At which biaxial strain in the (11-20) plane does the density of Ni (hcp) reach 9.583 g/cm³, within 0.010 g/cm³? I ran PBEsol calculations in VASP to find out. For this check, the available settings are -2.4, -1.6, -0.8 and 0 %, so the answer has to come from one of those.

At 0 % the result is 9.370 g/cm³.

Stretching a crystal usually lowers its density. Given that the value is too low, -0.8 % is the sensible next setting, and it gives 9.450 g/cm³.

Drawing a straight line through the last two results puts the target near -2.13 %. I ran the nearest setting, -2.4 %, and got 9.578 g/cm³.

Good enough. The search ends here, after three runs in total.

All runs described above are collected in the table below, in run order.

| strain (%) | density (g/cm³) |
|---|---|
| 0 | 9.370 |
| -0.8 | 9.450 |
| -2.4 | 9.578 |